**Adjusting biaxial strain in the (0001) plane to reach a target volume per atom for GaInAsN (R3m)**

The aim here is to find the biaxial strain in the (0001) plane for which GaInAsN (R3m) has a volume per atom of 20.272 Å³, to within 0.040 Å³. Calculations were carried out with CP2K at the PBE level. Runs are available at -1.2, 0, +1.2 and +2.4 % and at no other settings.

The initial setting of 0 % results in 19.979 Å³. The value obtained so far is too low. Since stretching a crystal usually gives it more volume, the next run was made at +1.2 %, which gives 20.273 Å³. This meets the target within the tolerance, and the search is therefore complete.